The aim is to find the biaxial strain in the (001) plane at which the strain normal to the plane of LaFe4P12 (Im-3) equals -0.46 % to within 0.05 %. Calculations were performed with PBEsol in VASP 6.6.1. Within this data set, the setting takes the values -1, -0.5, +0.5 and +1 % only.

The first run, at -0.5 %, gives 0.23 %. The value obtained so far is too high, and a crystal that is stretched in a plane usually gets thinner across it. The search therefore moved to +0.5 %, where the result is -0.23 %. The last two results, connected by a straight line, meet the target at about +1.00 %. At +1 %, the closest available setting, the result is -0.46 %. The deviation from the target of -0.46 % is within the tolerance, and the search ends after three runs.